At what share of Mg replaced by Sn does MgZn3O4 (P3m1) reach a volume per atom of 12.9 Å³, to within 0.1 Å³? Calculations with MACE-MPA-0 in MACE 0.3.16 can settle this. The choice is limited to 0, 33.3, 66.7 and 100 %, so any answer has to be one of those.

At 0 % the result is 12.3 Å³.
The first run already used the setting at the end of the range, and the value came out too low. That leaves only the settings on one side to try, so the next run was 33.3 %. It gave 12.9 Å³.
The result is within the tolerance around the target, which ends the search after two runs.